Among 11 films that contain chlorine, we search for one with a band gap of 3.522 eV within 0.200 eV. Candidates are computed one by one using PBE in GPAW 26.7.0.

Previously calculated values of the mean nearest-neighbour distance for all candidates are collected in the table that follows.

```
candidate       crystal structure    film  mean nearest-neighbour distance (Å)
RbNaICl(110)                 P4mm  12.9 Å                                 2.94
CsMgCl3(11-20)           P6_3/mmc   7.5 Å                                 2.69
K5Br2Cl3(100)                C2/m  19.9 Å                                 3.13
BaBrCl(100)                P4/nmm   4.9 Å                                 3.13
BaClF(100)                 P4/nmm   4.4 Å                                 2.74
Na4AgCl5(100)                Immm   6.0 Å                                 2.76
Rb2TiCl6(111)               Fm-3m  11.8 Å                                 2.62
Ti2NCl(11-20)               P-6m2   6.0 Å                                 2.14
CsCl(001)               rock salt   7.1 Å                                 3.45
Na5I2Cl3(100)                C2/m  18.4 Å                                 2.83
BaHfCCl(11-20)                R3m   5.4 Å                                 2.35
```

Within films that contain chlorine, previous results link a larger mean nearest-neighbour distance mostly to a larger band gap. The next candidate is chosen with this in mind.

The calculation for Rb2TiCl6(111) comes first and returns 2.242 eV. Next is Na5I2Cl3(100), whose mean nearest-neighbour distance of 2.83 Å is larger. Its result is 3.562 eV. This identifies the crystal sought, which concludes the search.